Among 9 crystals that contain phosphorus, a crystal with a density of 4.30 g/cm³, within 0.10 g/cm³, is sought. Each candidate is calculated in turn with r2SCAN+D3(BJ)-ATM using the unnamed plane-wave code. The candidates and their known mean atomic mass are as follows.

```
candidate         mean atomic mass (u)
GaIn3Sb3P (Pmm2)                101.30
AlGaIn2AsP3 (Cm)                 61.77
AlGaPN (P3m1)                    35.42
Al2PN (R3m)                      24.74
In3AsP2 (Imm2)                   80.22
MgSiP2 (I-42d)                   28.58
GaIn3Sb2AsP (Pm)                 95.45
KBa4P3O (I4/mcm)                 77.48
AlP (wurtzite)                   28.98
```

The choice of candidates follows a trend seen in earlier results for crystals that contain phosphorus, where a higher mean atomic mass mostly goes with a higher density.

First, GaIn3Sb2AsP is calculated. Its density is 5.47 g/cm³. Too high. Moving to a lower mean atomic mass, the next candidate is AlGaIn2AsP3 (61.77 u), with a result of 4.41 g/cm³. With the result too high, the search turns to a lower mean atomic mass. AlGaPN, with 35.42 u, gives 3.83 g/cm³. The search ends without a match. From the results so far and the rule that guided the search, the wanted crystal should have a mean atomic mass between 35.42 u and 61.77 u, but none of the untried candidates lies in that interval. The closest result was that of AlGaIn2AsP3, at 4.41 g/cm³.